### Density of states near the Fermi level search among crystals of space group C222 that contain silicon

Which of 9 crystals of space group C222 that contain silicon has a density of states near the Fermi level of 0.42 states/eV per atom within 0.01 states/eV per atom? Candidates calculated in turn with PBE using VASP. Known values of mean nearest-neighbour distance from previous calculations, per candidate:

| candidate | mean nearest-neighbour distance (Å) |
|---|---|
| Nb2MnSi6 | 2.520 |
| Ta2CrSi6 | 2.518 |
| HfTa2Si6 | 2.604 |
| Ta2MoSi6 | 2.564 |
| Hf2CoIr3Si4 | 2.447 |
| Ta2WSi6 | 2.563 |
| Nb2CrSi6 | 2.519 |
| Hf2CoPd3Si4 | 2.447 |
| Zr2CrSi6 | 2.554 |

Previous results for crystals of space group C222 that contain silicon: larger mean nearest-neighbour distance, mostly lower density of states near the Fermi level. Used to order the candidates.

The first candidate, Ta2WSi6, gives 0.29 states/eV per atom. To bring the result up, Nb2CrSi6 is calculated next, with a smaller mean nearest-neighbour distance of 2.519 Å. It gives 0.42 states/eV per atom. This crystal fits. No further candidates checked.